**Progress on adjusting pressure to bring the volume per atom of ZnSnN2 (Pna2_1) to a target value**

We want to find the pressure at which the volume per atom of ZnSnN2 (Pna2_1) comes to 13.05 Å³, to within 0.04 Å³, using PBE calculations in the unnamed code. The available settings are 0, 0.3, 0.7, 1.5, 3, 5, 7.5 and 10 GPa, and any answer must come from this list.

At 0 GPa, the starting point, the result is 13.91 Å³. Our current value was too high. Physics helps here: pressure lowers the volume per atom. That fixes the side of the next setting, 3 GPa, and the run there gave 13.61 Å³. A linear estimate from the two most recent runs gives about 8.60 GPa. The nearest available setting is 7.5 GPa, which yields 13.22 Å³. From a linear estimate through the last two points, the target lies near 9.46 GPa. We ran the closest available setting, 10 GPa, and obtained 13.03 Å³. We stop here. At 10 GPa the result is 13.03 Å³, close enough to 13.05 Å³, and four runs were needed.

The table below lists all runs described above, in the order in which they were made.

| pressure (GPa) | volume per atom (Å³) |
|---|---|
| 0 | 13.91 |
| 3 | 13.61 |
| 7.5 | 13.22 |
| 10 | 13.03 |